Among 11 crystals that contain arsenic, we look for a density of 4.63 g/cm³, within 0.10 g/cm³. Calculations with rSCAN in GPAW 26.7.0 test the candidates one after another.

The mean atomic mass of each candidate is already known:

```
candidate	mean atomic mass (u)
YAlAs2 (P3m1)	66.4
Al2AsP (Cm)	40.0
In2AsP (P-4m2)	83.9
Mg3AsP (Cmme)	35.8
TiWAs2 (Imm2)	95.4
AlIn2SbAs2 (P3m1)	88.0
AlAs (zinc blende)	51.0
AlGaAsP (Pmm2)	50.7
GaIn2Sb2As (P3m1)	103.0
AlGa2As2P (I-4m2)	57.9
Al2InSbAs2 (I-4m2)	73.4
```

For crystals that contain arsenic, earlier results help. When the mean atomic mass is higher, the density is mostly higher as well. The choice follows this trend.

The search begins with In2AsP. It gives 5.17 g/cm³. Too high. We move to a lower mean atomic mass and pick Al2InSbAs2 (73.4 u). The result is 4.56 g/cm³. That is close enough to 4.63 g/cm³. The search ends after two runs.